Matching a wanted elastic constant C11 within crystals that contain bismuth: a computational search

We search 11 crystals that contain bismuth for one with an elastic constant C11 of 112.1 GPa (to within 2.0 GPa), calculating candidates one by one with LDA in CP2K.

The table below lists the formation energy for every candidate, taken from earlier calculations.

```json
[
  {"candidate": "BiClO", "structure": "P4/nmm", "formation energy (eV/atom)": -1.384},
  {"candidate": "Al2GaBiAs2", "structure": "P3m1", "formation energy (eV/atom)": -0.216},
  {"candidate": "BiSbSe3", "structure": "R3m", "formation energy (eV/atom)": -0.276},
  {"candidate": "Bi3SbSe6", "structure": "R3m", "formation energy (eV/atom)": -0.299},
  {"candidate": "GeBi2Se4", "structure": "R-3m", "formation energy (eV/atom)": -0.078},
  {"candidate": "In2CuBiSe2", "structure": "I-4m2", "formation energy (eV/atom)": -0.204},
  {"candidate": "BiSb3S6", "structure": "R3m", "formation energy (eV/atom)": -0.324},
  {"candidate": "Al2InBiAs2", "structure": "P3m1", "formation energy (eV/atom)": -0.184},
  {"candidate": "Al3BiO6", "structure": "R3", "formation energy (eV/atom)": -2.703},
  {"candidate": "BiPTe2S", "structure": "R3m", "formation energy (eV/atom)": -0.076},
  {"candidate": "GeBi2Te2S2", "structure": "R3m", "formation energy (eV/atom)": -0.252}
]
```

We are guided by a trend from earlier results for crystals that contain bismuth: a higher formation energy mostly comes with a lower elastic constant C11.

1. The first candidate is GeBi2Se4, with an elastic constant C11 of 79.5 GPa.
2. The result is below the target. Next is BiSb3S6, with a lower formation energy of -0.324 eV/atom, giving 112.8 GPa.

This crystal is the one we were looking for, and the search ends here after two runs.